Which share of Se replaced by S gives Zn2TeSe (P3m1) a volume per atom of 25.2 Å³ within 0.1 Å³? Runs with Stillinger-Weber in LAMMPS 22 Jul 2025 answer this. Calculations can be run at 0, 33.3, 66.7 and 100 % and at no other settings.

At 100 % the value is 24.3 Å³. Since the first run, at an extreme setting, fell short, the remaining candidates all lie on one side. 66.7 % gives 24.7 Å³.

A straight line through the last two runs reaches the target at about 25 %. The nearest available setting, 33.3 %, gives 25.2 Å³. The search is complete after three runs, as this result lies within tolerance.